The question addressed is which biaxial strain in the (0001) plane gives Sc3Al2N5 (R-3m) a mean nearest-neighbour distance of 2.10 Å to within 0.01 Å. The answer comes from a series of PET-OMat-S calculations in UPET 0.3.1. No runs can be made between the listed settings, which are -4.5, -3, -1.5 and 0 %.

The initial run is made at 0 % and returns 2.15 Å.
The value obtained so far is too high. Because stretching a crystal usually moves its atoms apart, the search moves to −1.5 %, which gives 2.14 Å.
Since the last change helped but fell short, the setting is pushed further to −3 %. The result there is 2.12 Å.
Drawing a straight line through the two most recent results puts the target near −4.5 %, so the next run uses the closest available setting, −4.5 %, and obtains 2.10 Å.
The value is close enough to the target, and the workflow ends the search at this point.